## Searching films with (11-20) faces that contain germanium for a chosen work function

We have 8 films with (11-20) faces that contain germanium. We want one with a work function of 4.188 eV, give or take 0.030 eV. Each candidate is calculated separately with PBE in GPAW. Before we start, let us look at what is known. Earlier calculations provide the mean nearest-neighbour distance of each candidate. The table lists them.

\begin{tabular}{lrrr}
\hline
candidate & crystal structure & film & mean nearest-neighbour distance (Å) \\
\hline
Mg2GeSe3(11-20) & P-3m1 & 5.9 Å & 2.69 \\
MnNiGe(11-20) & P6\_3/mmc & 8.2 Å & 2.44 \\
LaAl2Ge2(11-20) & P-3m1 & 6.5 Å & 2.66 \\
ZnGeAsP(11-20) & R3m & 6.0 Å & 2.38 \\
SiGe2Pb(11-20) & R3m & 8.5 Å & 2.52 \\
NaSrGe4(11-20) & – & 8 Å, Na at the surface & 2.83 \\
Li2CdSiGe2(11-20) & R3m & 6.5 Å & 2.57 \\
SiGe4C3(11-20) & P3m1 & 5.0 Å & 1.91 \\
\hline
\end{tabular}

The mean nearest-neighbour distance is a good guide here. For films with (11-20) faces that contain germanium, earlier results show that a larger mean nearest-neighbour distance mostly means a smaller work function. We choose candidates with this in mind.

The first candidate is MnNiGe(11-20). Its work function comes out as 4.634 eV. The target is lower than this. We move to a crystal with a larger mean nearest-neighbour distance. That is Mg2GeSe3(11-20), at 2.69 Å. The result is 4.382 eV. This result is too high. So we pick a crystal with a larger mean nearest-neighbour distance. We choose NaSrGe4(11-20), whose mean nearest-neighbour distance is 2.83 Å. It gives 4.056 eV. This search ends without finding the wanted crystal. The results so far narrow the mean nearest-neighbour distance down to a range. The search rule narrows it in the same way. That range runs from 2.69 Å to 2.83 Å. No untried candidate has a mean nearest-neighbour distance inside it. The closest we came was NaSrGe4(11-20), at 4.056 eV.